### Matching a target minimum direct gap within a set of crystals of three elements

The question is which of 8 crystals of three elements reaches a minimum direct gap of 1.389 eV within 0.200 eV. Calculations with LDA in GPAW 26.7.0 address one candidate at a time. Geometry relaxation was done separately, with PBEsol. The mean atomic mass of each candidate is already known:

| candidate | mean atomic mass (u) |
|---|---|
| MgZrO3 (I4/mcm) | 32.71 |
| Ca3AsN (Pnma) | 41.83 |
| HfGeO4 (P2/c) | 52.52 |
| HfSi2O6 (C222) | 36.74 |
| Zn3CdTe4 (P-43m) | 102.37 |
| MgPb2Se3 (P-3m1) | 112.60 |
| BaZrO3 (I4/mcm) | 55.31 |
| ZrSi2O6 (C2) | 27.04 |

The choice relies on earlier results for crystals of three elements: where the mean atomic mass is higher, the minimum direct gap is mostly smaller. First candidate: ZrSi2O6. Its minimum direct gap is 5.258 eV. Above target. MgPb2Se3, whose mean atomic mass is higher at 112.60 u, gives 0.367 eV. From a straight line through the last two points, the target corresponds to a mean atomic mass of about 94.72 u. Zn3CdTe4, at 102.37 u, comes nearest among those left and yields 0.878 eV. That is too low. Next comes a crystal with a lower mean atomic mass: BaZrO3, at 55.31 u. It gives 3.100 eV. The search ended without a match. The results so far and the search rule place the wanted mean atomic mass between 55.31 u and 102.37 u. No untried candidate falls in that range. The closest result was for Zn3CdTe4, at 0.878 eV.